## Search among crystals that contain platinum for a target volume per atom

Which of 10 crystals that contain platinum has a volume per atom of 13.14 Å³, within 0.30 Å³? Candidates are calculated one by one, using PBE in VASP.

The mean atomic mass of each candidate is already known and is listed below.

```
candidate           mean atomic mass (u)
Ba3Mn4Pt4 (Cmcm)                  128.37
FePt (R-3m)                       125.46
Ni3PdPt2Si3 (Amm2)                 84.10
NiPtGe2 (Pmc2_1)                   99.76
CdPtC2 (P4/nmm)                    82.88
Al2CoPtMo12 (Fm-3)                 91.21
Pt2P (P4/nmm)                     140.38
Cd3Pt3SnSb (Pmm2)                 145.37
LiFeNiPt (Pmmm)                    79.14
DyCoPt (P6_3/mmc)                 138.84
```

The selection draws on earlier results for crystals that contain platinum, in which a higher mean atomic mass has mostly been accompanied by a larger volume per atom.

First candidate: Pt2P, giving a volume per atom of 15.80 Å³. Since the value is too high, the search moves to a lower mean atomic mass and takes FePt (125.46 u), which yields 14.11 Å³. Being too high, this points towards a lower mean atomic mass. The candidate NiPtGe2, with a mean atomic mass of 99.76 u, gives 15.30 Å³. The result for NiPtGe2 moved away from the target, contrary to the rule of thumb, so the mean atomic mass is not the only factor at work. Being too high, this points towards a lower mean atomic mass. The candidate Ni3PdPt2Si3, with a mean atomic mass of 84.10 u, gives 13.26 Å³. This crystal fits the target, and the search stops here.